At what pressure is the density of Fe2Co2Ni (C2/m) 9.4 g/cm³, to within 0.1 g/cm³? We find out with SevenNet-0 calculations in SevenNet 0.13.0. Runs are possible only at 0, 2.5, 5 and 10 GPa.

A run at 0 GPa opens the search with 8.6 g/cm³.

The value so far is too low. Since pressure raises the density, the next run uses 2.5 GPa. It gives 8.9 g/cm³.

A linear estimate places the target at about 6.7 GPa. Since 5 GPa is the nearest available setting, the next run uses it and gives 9.2 g/cm³.

The last step helped but did not go far enough. We push on to 10 GPa, which gives 9.4 g/cm³.

The target of 9.4 g/cm³ is reached at 10 GPa, where the value is 9.4 g/cm³.